At what share of O replaced by S does NaO (P-62m) attain a lattice parameter c of 4.96 Å, to within 0.04 Å? Calculations with PBEsol in VASP are used to answer this. Calculations are available only at the following settings: 0, 16.7, 66.7, 83.3 and 100 %.

The search begins at 83.3 %, where the result is 5.22 Å.

This is above the target, and a single run does not show in which direction to move. A second run is therefore made at 66.7 %, giving 4.99 Å.

With this result inside the tolerance, the search is complete after two runs.